A screen of sheets that contain sulfur for a target work function

The question here is which of 14 sheets that contain sulfur has a work function of 5.60 eV to within 0.05 eV. We calculate the work function candidate by candidate with LDA, using CP2K. The mean nearest-neighbour distance of each candidate is known from earlier calculations and is listed below.

```json
[
  {"candidate": "VSbS4", "form": "single layer", "mean nearest-neighbour distance (Å)": 2.374},
  {"candidate": "Cr3S4", "form": "single layer", "mean nearest-neighbour distance (Å)": 2.327},
  {"candidate": "VMoS4", "form": "3 layers", "mean nearest-neighbour distance (Å)": 2.331},
  {"candidate": "VSnS4", "form": "single layer", "mean nearest-neighbour distance (Å)": 2.378},
  {"candidate": "Fe2SeS", "form": "single layer", "mean nearest-neighbour distance (Å)": 2.161},
  {"candidate": "ZrSnSe2S2", "form": "single layer", "mean nearest-neighbour distance (Å)": 2.586},
  {"candidate": "VS2", "form": "3 layers", "mean nearest-neighbour distance (Å)": 2.309},
  {"candidate": "CoMoSe2S2", "form": "2 layers", "mean nearest-neighbour distance (Å)": 2.302},
  {"candidate": "TiSeS", "form": "2 layers", "mean nearest-neighbour distance (Å)": 2.422},
  {"candidate": "CoSBr", "form": "single layer", "mean nearest-neighbour distance (Å)": 2.251},
  {"candidate": "TiS2", "form": "2 layers", "mean nearest-neighbour distance (Å)": 2.381},
  {"candidate": "Zr2Se3S", "form": "single layer", "mean nearest-neighbour distance (Å)": 2.587},
  {"candidate": "MoSO", "form": "2 layers", "mean nearest-neighbour distance (Å)": 2.228},
  {"candidate": "ZrSnSe3S", "form": "single layer", "mean nearest-neighbour distance (Å)": 2.595}
]
```

In earlier results for sheets that contain sulfur, candidates with a larger mean nearest-neighbour distance mostly also had a larger work function, so we let the mean nearest-neighbour distance steer the search.

The search starts with CoMoSe2S2, which gives 4.84 eV. This is too low, so we turn to a crystal with a larger mean nearest-neighbour distance: ZrSnSe2S2, whose mean nearest-neighbour distance is 2.586 Å. It gives 6.31 eV. From a linear estimate based on the last two results, the target corresponds to a mean nearest-neighbour distance near 2.449 Å. The closest remaining candidate is TiSeS (2.422 Å), which yields 5.67 eV. Following a straight line through the previous two results, the target lies at a mean nearest-neighbour distance of about 2.404 Å. We therefore take TiS2, whose mean nearest-neighbour distance of 2.381 Å is closest among the rest, and obtain 5.97 eV. The result for TiS2 moved away from the target, against the rule of thumb, so the mean nearest-neighbour distance is not all that matters here. We continue the search. To bring the result down, we pick a crystal with a smaller mean nearest-neighbour distance, namely VS2 (2.309 Å), and obtain 5.60 eV. This is close enough to 5.60 eV to satisfy the tolerance, and we take this crystal as the result.